**Finding the strain along [1-100] under uniaxial stress that gives CuCl (wurtzite) a chosen mean nearest-neighbour distance**

Which strain along [1-100] under uniaxial stress gives CuCl (wurtzite) a mean nearest-neighbour distance of 2.3288 Å, within 0.0006 Å? We find out by calculation with PBE in the unnamed code. Runs are available only at -1.6, -0.8, 0, +0.8 and +1.6 %.

We begin at 0 %. The result is 2.3322 Å. So far the value is too high. We know that stretching a crystal usually moves its atoms apart. The search therefore moves to -1.6 %. The result is 2.3258 Å.

Fitting a straight line to the last two runs gives about -0.85 %. So the next run is at -0.8 %. It gives 2.3289 Å. That result is close enough to the target of 2.3288 Å. The search stops here.